## The biaxial strain in the (001) plane at which CeCo2Si2 (I4/mmm) reaches the wanted volume per atom

In this part we want to find the biaxial strain in the (001) plane at which the volume per atom of CeCo2Si2 (I4/mmm) reaches 15.310 Å³, within 0.030 Å³. To answer this we ran calculations with PET-OMat-S in UPET. The runs were limited to -2, -1, 0, +1 and +2 %, so no other settings were available to us.

The first run, at 0 %, gives 15.183 Å³.
Our current value is too low. From physics we expect that stretching a crystal usually gives it more volume. Following that, we chose +1 %, and it gave 15.325 Å³.
We stopped here, since this result is within the tolerance. In total the search took two runs.